This section determines the biaxial strain in the (010) plane that gives ScHS2 (Cmc2_1) a band gap of 1.16 eV, within 0.01 eV, from PBE+D3(BJ) calculations in GPAW. The available settings are limited to 0, +0.5, +1 and +1.5 %.

At 0 %, the first calculation yields 1.10 eV.

Because the first run already sits at the end of the available range and its result is too low, the search continues on the one remaining side with +0.5 %, which yields 1.13 eV.

A straight line through the last two runs reaches the target at about +1.00 %. The nearest available setting is +1 %, which gives 1.16 eV.

The search therefore ends after three runs, since the result falls within the tolerance.